The target is a density of 2.856 g/cm³, with a tolerance of 0.200 g/cm³. There are 9 crystals of space group R-3m to choose from. We calculate them one at a time, with PBE in the unnamed plane-wave code. Each candidate has a known mean atomic mass. The following table lists them.

| candidate | mean atomic mass (u) |
|---|---|
| Sn2Pb3Se5 | 125 |
| InB2 | 45 |
| Zr | 91 |
| Al2H3 | 11 |
| Ga2SnO4 | 46 |
| Mo4C3 | 60 |
| Hf3SnS8 | 76 |
| Pb3S2 | 137 |
| B2N | 12 |

Earlier work on crystals of space group R-3m gives us a hint. If the mean atomic mass is higher, the density is mostly higher as well. We follow this hint when choosing.

First we calculate Zr. The result is 6.546 g/cm³. The target is lower than this. We move to a crystal with a lower mean atomic mass. That is Al2H3, at 11 u. The result is 2.093 g/cm³. A straight line through the last two results puts the target at a mean atomic mass of about 25 u. Of the remaining candidates, B2N comes nearest (12 u), and it gives 2.818 g/cm³. That is a match. The crystal meets the target of 2.856 g/cm³, and the search ends after three runs.